Zr2HfN3 (C2/m): the strain along [001] under uniaxial stress that gives a chosen density

This search looks for the strain along [001] under uniaxial stress that gives Zr2HfN3 (C2/m) a density of 9.61 g/cm³, within 0.01 g/cm³. All runs use PBEsol in VASP 6.6.1. Calculations can be done for -3, -2, -1 and 0 % and for no other settings.

Starting point: 0 %. Result: 9.57 g/cm³. Current value: too low. Since stretching a crystal usually lowers its density, the search moves toward -1 %. The run at -1 % gives 9.61 g/cm³. The value is within the tolerance. The target was 9.61 g/cm³. Runs made: two runs.